One candidate at a time, the maximum zone-centre phonon frequency without LO shift of 11 crystals of the WC type is calculated with PBE in VASP 6.6.1 until one lies within 10.00 cm⁻¹ of 305.44 cm⁻¹. Each candidate's volume per atom, known from earlier calculations, appears in the following table.

```
candidate  volume per atom (Å³)
NbN                      10.928
AlCu                     13.746
AlAg                     16.904
MgIn                     24.319
LiMg                     21.258
VN                        8.622
InHg                     27.243
TaN                      10.943
TiAl                     16.676
NbAl                     17.341
NbP                      16.013
```

Among crystals of the WC type, a larger volume per atom has mostly gone with a lower maximum zone-centre phonon frequency without LO shift in earlier results. The choice of candidates follows this trend.

1. Starting with TiAl, the calculation gives 336.42 cm⁻¹.
2. Since the result is above the target, the next candidate has a larger volume per atom. The choice is NbAl (17.341 Å³), which gives 332.12 cm⁻¹.
3. This is too high, so a crystal with a larger volume per atom is next: LiMg, with 21.258 Å³. It gives 306.34 cm⁻¹.

With this result, the crystal sought has been found.